# A computational search of crystals that contain selenium for a specified minimum direct gap

Which of 11 crystals that contain selenium has a minimum direct gap of 1.40 eV, within 0.08 eV? We calculate the minimum direct gap one candidate at a time with rVV10 in the unnamed plane-wave code. Below, each candidate is given with its volume per atom from prior calculations.

| candidate | volume per atom (Å³) |
|---|---|
| Mo2SeS3 (Pm) | 19.2 |
| BiSb3Te2Se4 (Cm) | 30.6 |
| Ge2TeSe (Pmc2_1) | 27.7 |
| H4SeCN2 (Pnma) | 11.8 |
| Ge3SnTe2Se2 (Pm) | 28.5 |
| MgPbSe2 (P3m1) | 32.8 |
| Pb2SeS (P4/nmm) | 28.9 |
| Sb6Te4Se4S (Cm) | 30.6 |
| BiSe2 (C2/m) | 29.1 |
| SnH20Se2C8Cl4 (P2_1/c) | 11.7 |
| SiSe2 (CdI2 type) | 22.3 |

The choice of the next candidate follows a trend seen in earlier results for crystals that contain selenium: a larger volume per atom mostly accompanies a smaller minimum direct gap.

The first candidate is Ge2TeSe, with a minimum direct gap of 0.55 eV.

The result falls short of the target. We turn to Mo2SeS3, whose volume per atom is smaller at 19.2 Å³, and obtain 1.44 eV.

No further candidates need to be examined, since this crystal meets the tolerance.